# Hunting for a particular maximum zone-centre phonon frequency without LO shift among crystals that contain aluminium

The task is to find, among 14 crystals that contain aluminium, one with a maximum zone-centre phonon frequency without LO shift of 382 cm⁻¹, give or take 20 cm⁻¹. Candidates are calculated one by one with r2SCAN+D3(BJ) in the unnamed code. The candidates and their known values of mean atomic mass are these:

| candidate | structure | mean atomic mass (u) |
|---|---|---|
| Al4GaSb5 | R3m | 79 |
| TiAlRu2 | P4/mmm | 69 |
| InAlN2 | P-4m2 | 42 |
| Ca2Al2Se5 | P-3m1 | 59 |
| AlBAsN | P-6m2 | 32 |
| Al4GaP5 | R3m | 33 |
| Ti2AlCuO6 | R3 | 28 |
| Y3Sc4AlN8 | Pmmm | 37 |
| GaAlP2 | R3m | 40 |
| AlP | zinc blende | 29 |
| LuYAl2O6 | Imm2 | 41 |
| Al2Cd2Se5 | P-3m1 | 75 |
| Al2AsP | R3m | 40 |
| Ga3AlAs4 | P-4m2 | 67 |

Looking at earlier results for crystals that contain aluminium, a higher mean atomic mass generally comes with a lower maximum zone-centre phonon frequency without LO shift. This trend, limited to crystals that contain aluminium, shapes the search.

The search opens with GaAlP2, and the result is 470 cm⁻¹.

The last result is too high. Going to a higher mean atomic mass means InAlN2, with 42 u, and its result is 655 cm⁻¹.

Contrary to the rule of thumb, InAlN2 takes us further from the target, a reminder that the mean atomic mass is not the whole story. We carry on. Since the value is above the target, a crystal with a higher mean atomic mass comes next. TiAlRu2, whose mean atomic mass is 69 u, yields 378 cm⁻¹.

This is the crystal being sought, so the search ends here.